The question here concerns GaAlSb2 (Cm): what share of Sb replaced by P brings its lattice parameter a to 7.62 Å, give or take 0.04 Å? Calculations with SevenNet-0, carried out in SevenNet, provide the answer. The settings available for the runs are limited to 0, 25, 50, 75 and 100 %.

At 100 %, the initial run gives a value of 6.74 Å. With the first setting at the end of the range giving a value that is too low, there is only one direction left in which to look. The search therefore continues with 50 %, which yields 7.23 Å. Drawing a straight line through the two latest results, we expect the target near 10 %. We therefore run at 0 %, the closest setting available, and obtain 7.63 Å. This meets the target of 7.62 Å within the tolerance, and so the search is finished.